I searched for the biaxial strain in the (001) plane that gives CdO (rock salt) a volume per atom of 13.170 Å³, accepting a deviation of 0.020 Å³. All runs used optB86b-vdW with VASP 6.6.1. Calculations can only be run at the following settings: -0.8, 0, +0.8 and +1.6 %.

At 0 %, the calculation gives 13.284 Å³. Because stretching a crystal usually gives it more volume, and the current value is too high, the appropriate next step is -0.8 %. The run there gives 13.181 Å³. That is close enough to the target of 13.170 Å³, and the search concludes after two runs.